The question here is which pressure brings the volume per atom of La2AlRuO6 (P4/mmm) to 10.87 Å³, with a tolerance of 0.03 Å³. The runs were done with PBEsol in GPAW 26.7.0. The set of possible settings is limited to 0, 3, 6 and 12 GPa.

The search begins with a run at 0 GPa, which gives 11.44 Å³.
Our value is too high. It is known that pressure lowers the volume per atom. Following that, we try 3 GPa and obtain 11.28 Å³.
A straight line through the last two runs reaches the target at about 10.7 GPa. The nearest available setting is 12 GPa, which gives 10.87 Å³.
That is within the tolerance, which ends the search after three runs.